Searching crystals of space group C2/m for a target band gap

The task is to find, among 11 crystals of space group C2/m, one with a band gap of 2.75 eV ± 0.10 eV. Candidates are calculated one by one with PBE in GPAW. Before these calculations, all crystal structures had been relaxed with PBEsol.

For all candidates the mean atomic mass is known in advance.

```
candidate	mean atomic mass (u)
ZrTa2C3	82
VBiTe4	128
Si5Ge	36
TaNO	70
LaTaPb2O6	83
Al4Pt3	99
Na2CO3	18
Al3InN4	31
Na2PS3	29
HfTa4C5	96
Nb3WO8	49
```

Earlier results on crystals of space group C2/m give a trend. Where the mean atomic mass is higher, the band gap is mostly smaller. The choice of candidate follows it.

First comes Nb3WO8, with a band gap of 0.00 eV.

This is below the target. A candidate with a lower mean atomic mass is needed, and Na2CO3 (18 u) is chosen. It gives 4.12 eV.

A straight line through the last two results reaches the target at a mean atomic mass near 28 u. The closest candidate still left is Na2PS3 (29 u), which gives 2.74 eV.

Na2PS3 meets the target with 2.74 eV. That took three runs.